Calculations with GPAW, using HSE06@PBE, are employed to determine the biaxial strain in the (0001) plane at which the minimum direct gap of Hf2SN2 (P6_3/mmc) equals 2.95 eV to within 0.03 eV. The calculations start from structures that had been relaxed with PBEsol. Calculations are, however, available only at -4.5, -3, -1.5 and 0 %, so the answer must be drawn from these settings alone.

At -4.5 %, the calculation yields 3.53 eV. At the extreme setting tried first, the value came out too high. This leaves only the settings on one side of it, and of these -1.5 % is the next to be tried, yielding 3.13 eV. Drawing a straight line through the two most recent results, one expects the target at roughly -0.2 %. At 0 %, the nearest available setting, the value is 2.96 eV. The result lies within the tolerance, so no further runs are needed.

A complete record of the runs, in the order made, is given in the table below.

| strain (%) | minimum direct gap (eV) |
|---|---|
| -4.5 | 3.53 |
| -1.5 | 3.13 |
| 0 | 2.96 |